Of 15 crystals that contain gallium, one was sought with a longitudinal speed of sound of 8.4 km/s, within 0.2 km/s. The longitudinal speed of sound was calculated candidate by candidate, using PET-OMat-S in UPET 0.3.1. Values of volume per atom from earlier calculations, one per candidate:

```
candidate          volume per atom (Å³)
Al2Ga4As5N (Pm)                  21.026
Ga8SbP7 (Cm)                     21.877
Y6ScGaN8 (C2/m)                  13.756
AlGaPN (Pm)                      15.704
AlGaIn2SeS5 (P1)                 21.051
TaGaCd2P4 (Pmm2)                 24.054
ScNbGa2 (P4/mmm)                 17.555
ScAl2GaN4 (P-42m)                11.907
Al2GaP2N (Cm)                    16.889
Al4GaN5 (R3m)                    10.873
Ga3In4N7 (R3m)                   14.228
GaTlSeS (P4/mmm)                 23.591
Al4GaInAs6 (C222)                24.490
GaAgHg2SeS3 (Cm)                 25.373
GaCuAg (P3m1)                    15.558
```

Earlier results for crystals that contain gallium showed that those with a larger volume per atom mostly had a lower longitudinal speed of sound. This guided the choice of candidates.

1. First candidate: Al2Ga4As5N. Its longitudinal speed of sound came out as 5.1 km/s.
2. To bring the value up toward the target, a smaller volume per atom was tried: ScAl2GaN4, at 11.907 Å³, which gave 8.3 km/s.

The value fell within the tolerance, so the search ended with this crystal.